**Going through crystals of two elements for one with the wanted mean nearest-neighbour distance**

Looking for a mean nearest-neighbour distance of 2.05 Å within 0.03 Å among 13 crystals of two elements, calculating one candidate at a time with PET-MAD-S 1.6 in UPET 0.3.1. We already have the mean atomic mass for all candidates, listed here:

| candidate | structure | mean atomic mass (u) |
|---|---|---|
| Ta3B4 | Immm | 83.73 |
| GeC | wurtzite | 42.32 |
| VP | NiAs type | 40.96 |
| TiS2 | Fd-3m | 37.33 |
| Bi3Sb5 | Cm | 154.47 |
| ZrSi | Cmcm | 59.65 |
| V2Ga5 | P4/mbm | 64.36 |
| W6C5 | C2/m | 105.74 |
| B4C3 | R-3m | 11.32 |
| GeO2 | fluorite | 34.88 |
| Ge7Sn3 | Cm | 86.45 |
| Ga2Pd | I4/mcm | 81.96 |
| MoN | P6_3/mmc | 54.98 |

In earlier results for crystals of two elements, those with a higher mean atomic mass mostly showed a larger mean nearest-neighbour distance. So we lean on the mean atomic mass when choosing.

The first run is W6C5, giving 2.15 Å. The last result is above the target, so the search moves to a lower mean atomic mass. Ge7Sn3, with 86.45 u, gives 2.53 Å. The result for Ge7Sn3 goes against the guide, so there is more at play than mean atomic mass. We keep going. Since the value exceeds the target, the next candidate is GeO2, whose mean atomic mass is lower at 34.88 u. Its result is 2.06 Å. So this crystal is the one the search was after. Done after three runs.